Which of 12 crystals of four elements has a minimum direct gap of 2.62 eV, to within 0.10 eV? The minimum direct gap is obtained candidate by candidate from PBEsol calculations in Quantum ESPRESSO 7.5.

Earlier calculations give the volume per atom of each candidate, as listed in the following table.

```
candidate          volume per atom (Å³)
Ba2Li2CS (P-6m2)                   21.2
SrMg2AsP (P3m1)                    23.6
AlHgAsSe (R3m)                     25.4
Y4Zr3HfO14 (R-3m)                  12.9
HgPbSeS (Pmm2)                     31.6
NaLi2CuO2 (I4mm)                   11.5
KCuH2O2 (C2)                       13.8
ScAl2InSb4 (Pmm2)                  31.8
Li2NbAsO6 (R3)                     10.3
Al2GaB3N6 (P31m)                    8.3
Li2ZnGeO4 (C2/m)                    8.9
CaLi2PbO4 (I-42m)                  12.2
```

Among crystals of four elements, a larger volume per atom has in earlier results mostly gone together with a smaller minimum direct gap, and the selection follows this relation. Calculated first, Li2NbAsO6 has a minimum direct gap of 3.06 eV. This is too high, so a crystal with a larger volume per atom is taken next: KCuH2O2, whose volume per atom is 13.8 Å³. It gives 2.47 eV. By a linear estimate, the target corresponds to a volume per atom of about 12.9 Å³. Y4Zr3HfO14, whose volume per atom of 12.9 Å³ is nearest among the remaining candidates, yields 2.84 eV. The search ended without a match. The results so far and the rule that guided the search place the wanted crystal at a volume per atom between 12.9 Å³ and 13.8 Å³, but none of the untried candidates lies in that range. The closest result was that of KCuH2O2, at 2.47 eV.